Which of 10 crystals of space group R3m that contain oxygen has a minimum direct gap of 3.38 eV, within 0.10 eV? The minimum direct gap is calculated for one candidate at a time with PBE in VASP.

The candidates and their formation energies from earlier calculations are listed in the table.

<table>
<tr><th>candidate</th><th>formation energy (eV/atom)</th></tr>
<tr><td>Mg2ZnCdO4</td><td>-1.91</td></tr>
<tr><td>BaCaSO</td><td>-2.25</td></tr>
<tr><td>HfSnPb2O6</td><td>-2.00</td></tr>
<tr><td>ScAgO2</td><td>-2.18</td></tr>
<tr><td>BaHfO2F2</td><td>-3.40</td></tr>
<tr><td>ZnSnO2</td><td>-1.12</td></tr>
<tr><td>LaScSb2O6</td><td>-2.36</td></tr>
<tr><td>MgZn3GeO6</td><td>-1.55</td></tr>
<tr><td>ZrTiPb2O6</td><td>-2.41</td></tr>
<tr><td>Zn4GeO5</td><td>-1.26</td></tr>
</table>

For crystals of space group R3m that contain oxygen, earlier results link formation energy and minimum direct gap. A higher formation energy usually comes with a smaller minimum direct gap. The next candidate is chosen on this basis. The search starts with MgZn3GeO6. The result is 0.28 eV. The result is below the target, so a crystal with a lower formation energy comes next. This is BaHfO2F2, with -3.40 eV/atom. Its result is 4.61 eV. The result is above the target, so a crystal with a higher formation energy comes next. This is LaScSb2O6, with -2.36 eV/atom. Its result is 3.54 eV. The linear estimate from the last two results is a formation energy of about -2.20 eV/atom. Among the remaining candidates, ScAgO2 is nearest, with -2.18 eV/atom. The result is 1.80 eV. The value is too low. So the next pick is BaCaSO, whose formation energy is lower, at -2.25 eV/atom. It gives 2.63 eV. Nothing was found in five runs. By the search rule and the results so far, the formation energy of the wanted crystal lies between -2.36 eV/atom and -2.25 eV/atom. No candidate left to try falls there. The closest was LaScSb2O6's, 3.54 eV.